Which of 9 crystals of space group C2 has an effective electron mass of 0.52 mₑ, within 0.03 mₑ? The effective electron mass is computed one candidate at a time with PBE in GPAW. Geometries come from an earlier relaxation with PBEsol.

Here are the candidates with their minimum direct gap, taken from earlier calculations:

```
candidate    minimum direct gap (eV)
AlAgAs2P2                      1.250
TiGe2O6                        4.313
Si3CO8                         5.965
Ge3CO8                         3.454
Hf2Se3S                        1.994
Sn3CO8                         1.668
Hf2GeO6                        4.340
Zn2Cd2Te3Se                    0.917
NaLi3H8N4                      2.861
```

Going by past results for crystals of space group C2, those with a larger minimum direct gap mostly show a larger effective electron mass, and the candidate is chosen accordingly.

The first candidate is Si3CO8, with an effective electron mass of 0.65 mₑ.

Above the target. A smaller minimum direct gap is tried with Hf2GeO6 (4.340 eV), which gives 0.58 mₑ.

Joining the last two results by a straight line, the target falls at a minimum direct gap of about 2.947 eV. Next is NaLi3H8N4, at 2.861 eV: 0.53 mₑ.

So this one matches 0.52 mₑ, and the search ends here.